Among 11 crystals with the cubic Laves structure, we want one whose shear modulus comes to 94.71 GPa, within 3.00 GPa. The calculations use PET-OMat-S in UPET 0.3.1, one candidate at a time.

From earlier calculations we already know the mean nearest-neighbour distance of each candidate. Here they are:

| candidate | mean nearest-neighbour distance (Å) |
|---|---|
| Au2Bi | 3.0206 |
| ScIr2 | 2.7692 |
| ThRu2 | 2.8696 |
| HfFe2 | 2.5970 |
| KPb2 | 3.5855 |
| HfMo2 | 2.8293 |
| HfW2 | 2.8477 |
| HfNi2 | 2.5808 |
| CaPt2 | 2.8814 |
| HfIr2 | 2.7660 |
| ZrZn2 | 2.7707 |

We can use a trend seen in earlier results for crystals with the cubic Laves structure. Those with a larger mean nearest-neighbour distance mostly have a lower shear modulus, which tells us where to look.

1. We begin with HfW2, and the result is 79.79 GPa.
2. Since the result is too low, the next candidate should have a smaller mean nearest-neighbour distance. We take HfIr2 (2.7660 Å) and get 93.67 GPa.

That is the crystal we wanted. The search ends here.